Task: among 10 films that contain cobalt, identify one whose density of states near the Fermi level is 1.402 states/eV per atom to within 0.030 states/eV per atom. The density of states near the Fermi level is obtained with PBEsol calculations in VASP, one crystal at a time. For reference, earlier calculations provide the mean nearest-neighbour distance of every candidate:

```
candidate,crystal structure,film,mean nearest-neighbour distance (Å)
CoNi3Si2(010),P2_1/m,5.5 Å,2.28
CoNiPd2(110),Pmm2,4.3 Å,2.44
Co4Ni2Pd3(001),–,"12 Å, Ni at the surface",2.48
TaAlCo2(110),P4/mmm,9.8 Å,2.48
FeCoSnO3(001),–,"13 Å, Sn at the surface",2.07
Fe4Co(110),I4/m,4.4 Å,2.38
TiAl2CoNi2(010),Amm2,4.1 Å,2.43
CoNiCu(010),Imm2,7.0 Å,2.41
AlCoNiRu(110),F-43m,8.1 Å,2.45
CoNiSi2(100),Pmn2_1,6.3 Å,2.21
```

In earlier results for films that contain cobalt, the mean nearest-neighbour distance and density of states near the Fermi level mostly rise together, a larger mean nearest-neighbour distance going with a higher density of states near the Fermi level. This shapes the choice.

The calculation for TiAl2CoNi2(010), taken first, gives 0.771 states/eV per atom.

The result is too low, so a crystal with a larger mean nearest-neighbour distance comes next: Co4Ni2Pd3(001), with a mean nearest-neighbour distance of 2.48 Å. It gives 1.401 states/eV per atom.

That is close enough to the target, so this crystal is the answer.